**Finding a crystal with a target formation energy among crystals that contain zirconium**

We screen 10 crystals that contain zirconium for a formation energy of -0.8288 eV/atom, allowing 0.0300 eV/atom, with sequential PET-OMat-S calculations in UPET 0.3.1. Earlier calculations provide the mean nearest-neighbour distance of each candidate, listed in the following table.

```
candidate            mean nearest-neighbour distance (Å)
ZrVSiN (R3m)                                        2.24
ZrTiSiGe (P2_1)                                     2.57
Zr2Co2SbP (R3m)                                     2.47
TbYZr2Cu4Ru4 (P3m1)                                 2.71
Zr4As5P3 (Pm)                                       2.68
ZrTi7N4 (Cm)                                        2.09
ZrIr6Si3Ge3 (P-6m2)                                 2.51
ZrTiAs2 (P-6m2)                                     2.63
ZrHfMo2N4 (C2)                                      2.18
ZrWTe8 (P422)                                       2.88
```

Among crystals that contain zirconium, earlier results indicate that the mean nearest-neighbour distance and the formation energy mostly rise together, with a larger mean nearest-neighbour distance pointing to a higher formation energy. This guides the search.

Our first calculation, for ZrHfMo2N4, gives -1.0047 eV/atom. This is too low, so we turn to a crystal with a larger mean nearest-neighbour distance: ZrVSiN, with a mean nearest-neighbour distance of 2.24 Å, gives -0.8333 eV/atom. The search ends with ZrVSiN, whose value of -0.8333 eV/atom matches -0.8288 eV/atom within the tolerance.